### Tuning the minimum direct gap of CsRbCl2 (P4/mmm) by biaxial strain in the (001) plane

The target is a minimum direct gap of 4.814 eV for CsRbCl2 (P4/mmm), with a tolerance of 0.010 eV. The setting varied is biaxial strain in the (001) plane, and each point is calculated with PBE in Quantum ESPRESSO 7.5. The accessible settings are limited to -1, 0, +1 and +2 %.

The search begins at 0 %, with a result of 4.913 eV. With the value too high and only one point so far, the next calculation is placed at -1 %, which yields 4.983 eV.

By a linear estimate, the target lies at about +1.4 %. The next run uses +1 %, the nearest available, and gives 4.811 eV. That matches the target of 4.814 eV within the tolerance, and the search stops here.

For reference, the full sequence of runs is tabulated below.

```
strain (%)  minimum direct gap (eV)
0                             4.913
-1                            4.983
1                             4.811
```